Among 12 crystals of space group P4/mmm that contain antimony, which one has a Young's modulus of 37 GPa, within 5 GPa? To answer this, we calculate the Young's modulus with PET-OMAD-S in UPET, one candidate after another.

We begin with known results. Earlier calculations provide the volume per atom of each candidate, as listed below.

| candidate | volume per atom (Å³) |
|---|---|
| Sc6AlB2Sb | 19.318 |
| Cs2AgSbI6 | 42.124 |
| Sc2SbP | 21.425 |
| SbSe3 | 23.481 |
| Sc2BiSb | 25.255 |
| Mg2CdSbCl3 | 24.160 |
| La2SbAs | 31.546 |
| Sc6SnB2Sb | 19.369 |
| Ba4BiSb | 42.187 |
| YMg2SbC | 19.272 |
| Li2MgSb | 19.282 |
| Sr2CaSbN | 25.392 |

The choice is guided by a trend. For crystals of space group P4/mmm that contain antimony, those with a larger volume per atom mostly show a lower Young's modulus.

1. We begin with Sc6AlB2Sb. The result is 158 GPa.
2. Too high. We move to a larger volume per atom and select Cs2AgSbI6, with 42.124 Å³. There the value is 23 GPa.
3. Too low. We move to a smaller volume per atom and select La2SbAs, with 31.546 Å³. There the value is 36 GPa.

With this result the target is met. The search ends here.